Calculations with PET-MAD-S 1.6 in UPET serve to find the biaxial strain in the (001) plane that brings the density of Co2SbAsS2 (P2_1) to 6.576 g/cm³, to within 0.020 g/cm³. Calculations are available only at -1.6, -0.8, 0, +0.8 and +1.6 %, so the answer must be chosen from these settings.

The search begins at 0 % with a value of 6.739 g/cm³.

Because stretching a crystal usually lowers its density, a value that is too high calls for a move to +0.8 %. That setting gives 6.655 g/cm³.

A straight line through the last two runs reaches the target near +1.55 %. The nearest available setting, +1.6 %, gives 6.574 g/cm³.

The target of 6.576 g/cm³ is thereby reached within the tolerance, after three runs in total.

The following table summarizes every run in the sequence in which it was carried out.

| strain (%) | density (g/cm³) |
|---|---|
| 0 | 6.739 |
| 0.8 | 6.655 |
| 1.6 | 6.574 |